# The minimum direct gap of crystals of space group R3m and the search for a prescribed value

It is asked which of 15 crystals of space group R3m has a minimum direct gap of 0.288 eV, within 0.060 eV. The minimum direct gap is calculated with LDA in CP2K 2026.2 for one candidate at a time.

From earlier calculations, the volume per atom is known for each of the candidates. The table below gives these values.

| candidate | volume per atom (Å³) |
|---|---|
| ZnCdTeSe | 27.41 |
| AsPTe2Se | 24.37 |
| Al2In2BN5 | 11.26 |
| ScBiTeSe2 | 26.55 |
| MoS2 | 16.83 |
| Mg2Zn3Se5 | 23.36 |
| MgZnBrN | 14.48 |
| InSe | 28.21 |
| Zn3CdSe3S | 22.35 |
| MoSe2 | 19.65 |
| AlGa3Sb4 | 27.94 |
| Sc2Al2GaN5 | 11.85 |
| MoTe2 | 24.89 |
| Al4GaAs5 | 22.30 |
| ScSb3Te2Se4 | 26.76 |

In earlier results for crystals of space group R3m, the minimum direct gap mostly falls as the volume per atom rises, a larger volume per atom going with a smaller minimum direct gap. This trend guides the selection. The search begins with MgZnBrN, and its minimum direct gap is found to be 1.238 eV. Since the value exceeds the target, a candidate with a larger volume per atom is chosen, namely Zn3CdSe3S (22.35 Å³). The calculation yields 1.052 eV. This result is too high, so a crystal with a larger volume per atom is taken next: AlGa3Sb4, with a volume per atom of 27.94 Å³. It gives 0.284 eV. The result lies within the tolerance of the target, so this is the crystal that was looked for, and the search is concluded after three runs.